**On the dependence of the volume per atom of Cs2TaAgS4 (Fddd) on strain along [100] under uniaxial stress**

Calculations with AM05, run in SIESTA 5.4.2, are used to locate the strain along [100] under uniaxial stress at which the volume per atom of Cs2TaAgS4 (Fddd) comes to 33.1 Å³, with a tolerance of 0.1 Å³. Calculations are available at -1.5, 0, +1.5 and +3 % and at no other settings.

A first calculation is made at 0 % and returns 32.8 Å³. With the current result too low, the next step follows from the fact that stretching a crystal usually gives it more volume. That step is +3 %, and its value is 33.4 Å³. According to a straight line through the two most recent results, the target lies at about +1.5 %. Since the nearest setting available is +1.5 %, the next run is made there and gives 33.1 Å³. That is close enough to the target of 33.1 Å³, so no further run is needed.